Among 12 crystals of space group Amm2, we search for one with a mean nearest-neighbour distance of 2.6822 Å within 0.0400 Å, calculating each candidate separately with LDA in CP2K 2026.2. Already available for each candidate is its mean atomic mass, as listed here.

```
candidate   mean atomic mass (u)
Ga4SbAs3                   78.18
GeSn                       95.67
GaIn3P4                    67.26
ZnCdSn4O10                 50.79
Al2In2SbP3                 62.29
La2I3F3                    89.44
Si4Ge3C                    42.78
Al4Sb3As                   68.52
B2PN                       16.65
Al3B3SbN5                  25.43
Si5Ge3                     44.79
Al3InN4                    31.47
```

To guide the choice, we use a trend from earlier results for crystals of space group Amm2: those with a higher mean atomic mass mostly have a larger mean nearest-neighbour distance.

Starting with Al4Sb3As, the calculation gives a mean nearest-neighbour distance of 2.5483 Å.

Too low, then. Next is Ga4SbAs3, whose mean atomic mass of 78.18 u is higher, and it yields 2.4566 Å.

Contrary to expectation, Ga4SbAs3 takes us further from the target, a sign that mean atomic mass is not all that counts. We continue searching. As the value falls short of the target, the next candidate should have a higher mean atomic mass. This is GeSn, at 95.67 u, which gives 2.6971 Å.

This is the crystal we were looking for, so the search ends.